Crystals of space group P3m1 screened by volume per atom

Among 9 crystals of space group P3m1, one with a volume per atom of 33.4 Å³, within 0.8 Å³, was sought. Each candidate was calculated in turn with PBE in GPAW. The mean atomic mass of every candidate was already known and is listed below.

```
candidate   mean atomic mass (u)
FeCuSe2                    69.33
VMoC                       52.97
Cd3SnSe2S2                 84.75
LuYO3                      62.37
TaWN2                      98.20
Zn3BeS4                    41.67
HgPbSeS                   129.71
GaIn2Sb3                  110.77
YAlO3                      32.78
```

The choice of the next candidate was guided by earlier results for crystals of space group P3m1: in these, a higher mean atomic mass was mostly found together with a larger volume per atom.

First, Zn3BeS4 was calculated, giving 18.8 Å³.

To raise the value, a higher mean atomic mass was needed. TaWN2, with a mean atomic mass of 98.20 u, came next and gave 12.5 Å³.

The result for TaWN2 moved away from the target, against the rule of thumb, so the mean atomic mass was not all that mattered. The search continued. Being too low, this pointed to a crystal with a higher mean atomic mass. The choice was HgPbSeS, with 129.71 u, and it gave 33.5 Å³.

With this, the crystal matching 33.4 Å³ had been found, after three runs.